At what biaxial strain in the (001) plane does SrO2 (Cmcm) reach a minimum direct gap of 2.829 eV, to within 0.008 eV? I run PBEsol calculations in VASP to answer that. I can run the calculations at -1, 0, +1 and +2 % and at no other settings.

My first run is at 0 %. It gives 2.886 eV. The value is too high. With only one run I cannot tell the direction, so I try -1 % next and get 2.944 eV. The linear estimate from the last two runs puts the target at about +1.0 %. At +1 %, the closest setting I can use, the value is 2.834 eV. This meets the target 2.829 eV within the tolerance, so no further runs are needed.